### Search among crystals that contain oxygen for a given refractive index

Among 13 crystals that contain oxygen, which one reaches a refractive index of 2.10 within 0.04? LDA calculations in Quantum ESPRESSO test one candidate at a time. Relaxation of the crystal structures was done first, with PBEsol.

Each candidate's band gap, as found in earlier calculations, appears in the table below.

| candidate | band gap (eV) |
|---|---|
| SiGeO4 (Cmmm) | 3.04 |
| HfSnO4 (P-4m2) | 1.82 |
| SiO2 (P3_221) | 5.60 |
| Y2O3 (P-3m1) | 4.10 |
| BeO (wurtzite) | 7.63 |
| SrO2 (I4/mmm) | 2.70 |
| PbTiO3 (P4mm) | 1.65 |
| LiBO2 (I-42d) | 7.03 |
| TiO2 (rutile) | 1.81 |
| HfSnO4 (Cmmm) | 2.27 |
| SrTiO3 (R3m) | 1.89 |
| CO2 (P4_12_12) | 6.46 |
| LiO (P6_3/mmc) | 2.12 |

Among crystals that contain oxygen, a larger band gap has mostly gone with a lower refractive index in earlier results, and the search uses this as a guide.

The first candidate is SrTiO3, with a refractive index of 2.49. To lower the result, a crystal with a larger band gap is taken: Y2O3 (4.10 eV). Its result is 2.12. Its result meets the target of 2.10 within the tolerance, and the search among the crystals ends.